This search looked for a crystal among 9 crystals of two elements whose band gap was 2.567 eV to within 0.090 eV. Each candidate was calculated separately with PBE+U in Elk 10.4.9. Structural relaxation had been done earlier with PBEsol, and those structures were used as input. Values of mean atomic mass, available in advance for all candidates, are listed here.

| candidate | mean atomic mass (u) |
|---|---|
| CuCl (wurtzite) | 49.5 |
| BeS (zinc blende) | 20.5 |
| LiCl (wurtzite) | 21.2 |
| ZnS (zinc blende) | 48.7 |
| CuCl (zinc blende) | 49.5 |
| MgS (zinc blende) | 28.2 |
| HfO2 (fluorite) | 70.2 |
| CuCl (rock salt) | 49.5 |
| AuCl (wurtzite) | 116.2 |

For crystals of two elements, earlier results indicated that band gap mostly fell as mean atomic mass rose, with a higher mean atomic mass giving a smaller band gap. Candidates were chosen accordingly.

1. The search began with BeS, whose band gap came out as 3.093 eV.
2. The result was above the target, so the next candidate had a higher mean atomic mass. This was MgS (28.2 u), which gave 3.492 eV.
3. The result for MgS did not follow the rule of thumb and moved away from the target. Mean atomic mass was evidently not all that mattered, and further candidates were calculated. Since the last result exceeded the target, ZnS was tried next, as its mean atomic mass of 48.7 u was higher. It gave 2.620 eV.

This crystal was accepted as the one sought, which ended the search.